The candidates are 12 crystals that contain germanium, and the target is a Young's modulus of 351 GPa, within 10 GPa. Calculations with PET-MAD-S 1.6 in UPET treat them one at a time. The following table collects the volume per atom of each candidate from earlier calculations.

```
candidate     structure  volume per atom (Å³)
BeCdGe2As4          I-4                 22.52
Ge5SnN8           F-43m                 10.44
TiVSi3Ge             C2                 13.60
LiTlGeF6          F-43m                 14.22
W3Si5Ge            Imm2                 13.61
Hf3Ge3N8             C2                 12.40
GeSn              P-3m1                 29.46
Hf3Rh3Si2Ge         P-6                 15.74
SrLuAl4Ge4         P2/m                 21.46
Pd2SiGe          Pmc2_1                 15.49
TaVGe              P3m1                 16.15
Li4Cu3Au3Ge2         Cm                 16.13
```

The choice is guided by earlier results for crystals that contain germanium: in these, a larger volume per atom mostly comes with a lower Young's modulus. The first candidate is TaVGe, with a Young's modulus of 131 GPa. The next candidate, Ge5SnN8, has a smaller volume per atom of 10.44 Å³, chosen because the last result was too low. Its result is 349 GPa. This is the crystal that matches 351 GPa, found after two runs.